Picking one of the crystals of space group P-42m by its effective hole mass

This section searches 11 crystals of space group P-42m for one with an effective hole mass of 0.237 mₑ. A deviation of 0.050 mₑ is allowed. Each candidate is calculated separately with PBEsol in VASP. The table below lists the band gap of each candidate. These values come from earlier calculations.

```
candidate	band gap (eV)
ScAlGa2N4	2.52
Ga3InTl4Se8	0.30
ScAlB2N4	2.02
MgZnCd2Te4	1.12
Y2ScGaN4	0.51
TaNbCu6S8	1.74
Al2InBN4	1.98
ZnIn2Se4	0.88
ZnIn2S4	1.46
TaNbCu6Te8	0.94
TaNbCu6Se8	1.41
```

The choice of candidate follows earlier results. For crystals of space group P-42m, the band gap and the effective hole mass mostly rise together.

The search begins with ScAlGa2N4. Its effective hole mass is 1.605 mₑ.

This result is too high. So the next candidate should have a smaller band gap. I chose ZnIn2Se4, with a band gap of 0.88 eV. It gives 0.253 mₑ.

This crystal meets the target. No further candidates need to be checked.